The share of Cd replaced by Zn at which CdS (zinc blende) attains a prescribed density

The density of CdS (zinc blende) is to be brought to 4.826 g/cm³, within 0.030 g/cm³, by choosing the share of Cd replaced by Zn. Calculations use PBEsol in VASP. Only the settings 0, 25, 50, 75 and 100 % are available for calculation.

At 25 %, the first run yields 4.732 g/cm³. The value lies too low. To find which way to go, the next run is at 50 %, and it gives 4.593 g/cm³.

A linear estimate gives about 8 %. The nearest setting that can be used is 0 %. It gives 4.837 g/cm³. This result matches the target of 4.826 g/cm³ within the tolerance. The search ends here, after three runs.